Using PBE in VASP, we seek the share of Pd replaced by Ir for which the mean nearest-neighbour distance of Pd (fcc) comes to 2.747 Å, allowing a tolerance of 0.001 Å. Runs were possible at 0, 25, 50, 75 and 100 % and at no other settings, which limits the question to these points.

Starting at 25 %, the calculation returns 2.768 Å. Since the value is too high and one point gives no direction, we try 50 % next, which yields 2.751 Å. Since the last change was in the right direction but too small, we go further to 75 % and obtain 2.748 Å. That is close enough to the target of 2.747 Å, and the search is complete after three runs.